The aim is a mean nearest-neighbour distance of 2.416 Å for Al3GaS6 (R3), within 0.002 Å. The biaxial strain in the (0001) plane required is searched for with PBE in Quantum ESPRESSO. Calculations are available for -0.8, 0, +0.8 and +1.6 % only.

Starting at 0 %, a value of 2.396 Å is obtained. It is known that stretching a crystal usually moves its atoms apart. As the current value is too low, +0.8 % is run next and gives 2.408 Å. A straight line through the last two runs reaches the target at about +1.33 %. The nearest available setting, +1.6 %, gives 2.420 Å. Neither +0.8 % nor +1.6 %, adjacent among the available settings, gives a result within the tolerance, although the target of 2.416 Å lies between them. The closest result, 2.420 Å, is obtained for +1.6 %. The target would be reached at about +1.33 % on a linear estimate.